For AlN (wurtzite), the biaxial strain in the (0001) plane is sought at which the birefringence comes to 0.0404 (within 0.0005). The runs use r2SCAN+D3(BJ) in the unnamed code. Runs are possible only at the following settings: -0.75, 0, +0.75 and +1.5 %.

First run: 0 %, giving 0.0470.

Since the value is too high and the direction is not yet known, the next run is at +0.75 %. It gives 0.0438.

The last two runs give a linear estimate of about +1.55 %. At +1.5 %, the nearest available setting, the result is 0.0403.

The result is close enough to 0.0404, and the search is complete after three runs.